It was to be determined which of 11 crystals of space group R-3m that contain fluorine has a volume per atom of 12.9 Å³ within 0.3 Å³. Candidates were calculated one after the other using VASP 6.6.1 at the r2SCAN level.

The mean atomic mass was available for every candidate in advance and is tabulated below.

| candidate | mean atomic mass (u) |
|---|---|
| YOF | 41.3 |
| BaSiF6 | 34.9 |
| CuPF4 | 28.4 |
| LiScF4 | 21.3 |
| NaSbF4 | 36.8 |
| YSeF | 62.3 |
| MnTl4SnF12 | 67.7 |
| Cs4MnNi3F12 | 49.5 |
| RbBiF4 | 61.7 |
| YSF | 46.7 |
| CsAsF6 | 40.2 |

Earlier results for crystals of space group R-3m that contain fluorine show that those with a higher mean atomic mass mostly have a larger volume per atom. This is used to guide the choice of candidates.

For RbBiF4, calculated first, the result was 18.3 Å³. A result above the target was obtained, so CsAsF6 was selected, having a lower mean atomic mass of 40.2 u. The calculation gave 17.4 Å³. The value exceeds the target. Accordingly, LiScF4, whose mean atomic mass is lower at 21.3 u, was calculated next and yielded 11.0 Å³. A linear estimate from the last two results placed the target at a mean atomic mass of about 26.9 u. The nearest candidate left was CuPF4 (28.4 u), which gave 12.0 Å³. Drawing a straight line through the previous two results pointed to a mean atomic mass of about 34.8 u. Among those left, BaSiF6 (34.9 u) was closest. Its result was 13.0 Å³. The target of 12.9 Å³ is thus met within the tolerance, and the search is concluded after five runs.